One at a time, candidates from 12 films with (11-20) faces are calculated with PBE in VASP 6.6.1, until one shows an ionisation energy of 4.36 eV within 0.20 eV. The calculations start from structures that had already been relaxed with PBEsol. The table below lists the band gap of every candidate, taken from earlier calculations.

| candidate | crystal structure | film | band gap (eV) |
|---|---|---|---|
| Al3AsP2(11-20) | P3m1 | 5.9 Å | 0.3 |
| LaOF(11-20) | R-3m | 4.0 Å | 3.7 |
| Al3GaO6(11-20) | R-3 | 4.8 Å | 2.9 |
| AlBN2(11-20) | – | 8 Å, Al at the surface | 2.4 |
| Cd4BiPCl2(11-20) | – | 9 Å, Bi at the surface | 0.7 |
| Cd2PI(11-20) | R3m | 4.3 Å | 2.3 |
| Cd3TeSeS(11-20) | P3m1 | 6.5 Å | 1.6 |
| Y2H2C(11-20) | P-3m1 | 7.3 Å | 0.1 |
| BaHfN2(11-20) | R3m | 9.1 Å | 0.4 |
| Al2B3AsN6(11-20) | – | 8 Å, As at the surface | 2.6 |
| Si3Ge(11-20) | P3m1 | 3.9 Å, H-capped | 2.9 |
| CaCdF4(11-20) | R-3m | 7.6 Å | 4.1 |

The choice is guided by a trend seen in earlier results for films with (11-20) faces: those with a larger band gap mostly show a higher ionisation energy.

For the first candidate, Cd3TeSeS(11-20), the result is 5.52 eV. Since the value is too high, the search turns to a smaller band gap, choosing BaHfN2(11-20) (0.4 eV). It gives 2.85 eV. By a linear estimate from the last two results, the target lies near a band gap of 1.1 eV. The closest remaining candidate is Cd4BiPCl2(11-20) (0.7 eV), which gives 4.70 eV. The search ended without a match. Judging by the results so far and the rule that guided the search, the wanted crystal should have a band gap between 0.4 eV and 0.7 eV, but none of the untried candidates falls in that range. The closest result was that of Cd4BiPCl2(11-20), at 4.70 eV.